# Adjusting the pressure to reach a target band gap in BN (P6_3/mmc)

For BN (P6_3/mmc), we want to find the pressure at which the band gap comes to 6.155 eV, within 0.030 eV. We answer this with calculations using GLLB-SC in GPAW 26.7.0. The crystal structures used here were relaxed beforehand with a different method, r2SCAN+rVV10. To answer this, we work with a short list of settings: 0, 1.5, 3 and 4.5 GPa. No other settings can be used for the runs.

The search starts at 3 GPa, where the result is 5.944 eV. So far the value is too low. To learn which way to move, we need a second point, and we take it at 4.5 GPa. The result is 5.785 eV. A straight line through the last two runs reaches the target at about 1.0 GPa. The nearest setting available is 1.5 GPa, and it gives 6.144 eV. We have reached 6.155 eV within the tolerance, and the search ends here.